Which of 8 sheets that contain antimony has an ionisation energy of 4.94 eV (tolerance 0.02 eV)? Candidates are evaluated sequentially with r2SCAN+D4 in VASP 6.6.1. Input structures were relaxed with r2SCAN+D3(BJ) in a separate step.

Earlier calculations give the band gap of each candidate:

```
candidate          form  band gap (eV)
Sb4Te3Se3  single layer            0.8
Sb2Se3         3 layers            0.4
BiSb5Te9       2 layers            0.7
BiSbTe2Se      2 layers            0.7
InSbS          4 layers            1.4
SbBr3          4 layers            2.9
BiSbTe3        2 layers            0.7
BiSbTeSe2      2 layers            0.9
```

Among sheets that contain antimony, previous calculations indicate that those with a larger band gap mostly have a higher ionisation energy, which is used to select the next candidate.

Initial candidate: Sb4Te3Se3, with 5.24 eV.

This is above the target, so the next candidate has a smaller band gap: BiSb5Te9, with a band gap of 0.7 eV. It gives 4.93 eV.

This crystal is therefore identified as the one sought, and no further candidates are examined.